The target is a mean nearest-neighbour distance of 2.6084 Å for Ti3WSi4 (Pmm2), with a tolerance of 0.0010 Å. The setting varied is the pressure. Each run uses r2SCAN in VASP 6.6.1. Calculations could be carried out at 0, 2, 4, 6 and 8 GPa and at no other settings.

The first run, at 8 GPa, gives 2.5899 Å.

The value obtained so far is too low. Since pressure usually brings the atoms closer together, the search moves to 6 GPa. This run gives 2.5958 Å.

By a linear estimate, the target lies at roughly 1.7 GPa. The run is made at 2 GPa, the nearest available setting. It returns 2.6085 Å.

This value meets the target of 2.6084 Å within the tolerance. The search is complete.